This search looked for the biaxial strain in the (001) plane that gave NiSi (Pnma) an in-plane stress of 2.17 GPa, within 0.50 GPa. The in-plane stress was calculated with PBEsol, using VASP. Because runs were possible at -1.6, -0.8, +0.8 and +1.6 % only, the search was restricted to this set of settings.

I started at -0.8 %, which gave -2.47 GPa. At this point the value was too low. From physics, more stretching needs more tensile stress. Following this, +0.8 % was run next and gave 2.39 GPa. As this was close enough to 2.17 GPa, the search was finished.